Problem: find a crystal among 15 crystals that contain titanium with a formation energy of −3.1162 eV/atom, within 0.1000 eV/atom. Method: calculate the formation energy with PBE in VASP, candidate by candidate.

From earlier calculations we know the mean nearest-neighbour distance of each candidate. These values are collected below.

| candidate | structure | mean nearest-neighbour distance (Å) |
|---|---|---|
| LiTi2SbS6 | R3 | 2.43 |
| BaSrTi2O6 | Imm2 | 2.06 |
| KTiTlF6 | P3m1 | 2.14 |
| BaTiSb2 | I4/mmm | 3.08 |
| Hf3Ti2Ta3 | Pmma | 2.83 |
| RbLaTi2O6 | P4/mmm | 2.13 |
| TiW | P4/mmm | 2.66 |
| ZrTiS4 | P-4m2 | 2.49 |
| TiTaSi4 | Amm2 | 2.52 |
| Mg2TiGeS6 | R3 | 2.42 |
| ZrTiGe2 | Pmma | 2.72 |
| Ti3VSi4 | Pm | 2.47 |
| Ti4Ni3PtSi4 | P-43m | 2.43 |
| Ti2TaSi4Ge2 | P2 | 2.59 |
| Ti4Co3Ni5Sn4 | P-43m | 2.63 |

In crystals that contain titanium, as earlier results show, the formation energy is mostly higher where the mean nearest-neighbour distance is larger. This points to which candidate to take.

1. For the first candidate, ZrTiGe2, the calculation gives −0.5158 eV/atom.
2. This is too high, so the next candidate should have a smaller mean nearest-neighbour distance: BaSrTi2O6, with 2.06 Å. It gives −3.1212 eV/atom.

Since this result lies within the tolerance, this crystal is the one sought.